Selecting from crystals that contain oxygen by effective hole mass

Among 12 crystals that contain oxygen, one with an effective hole mass of 0.37 mₑ (tolerance 0.09 mₑ) is sought. Each candidate is calculated separately, MS2 in GPAW. Structures were relaxed beforehand with PBEsol. Known band gaps of the candidates, from earlier calculations:

```
candidate	band gap (eV)
Mg2ZnO3 (I4/mmm)	2.53
Ga2CoO4 (spinel)	1.35
HfSi2O6 (C2)	5.47
CaZn3O4 (P-43m)	1.51
Cu2O (Pn-3m)	0.72
CsRbO2 (Imm2)	2.33
Al3GaO6 (R3)	5.19
HfSiGeSnO8 (I-4m2)	2.72
MgZn3O4 (P-43m)	1.35
SnSiO4 (P-4m2)	1.70
SnO2 (rutile)	1.40
MgZn2O3 (I-4m2)	1.48
```

Earlier results for crystals that contain oxygen show that those with a larger band gap mostly have a larger effective hole mass. This guides the choice of the next candidate. Run 1, MgZn2O3: 0.70 mₑ. To bring the value down, Cu2O is chosen for its smaller band gap (0.72 eV). Result: 0.32 mₑ. This crystal matches the target within the tolerance, which ends the search after two runs.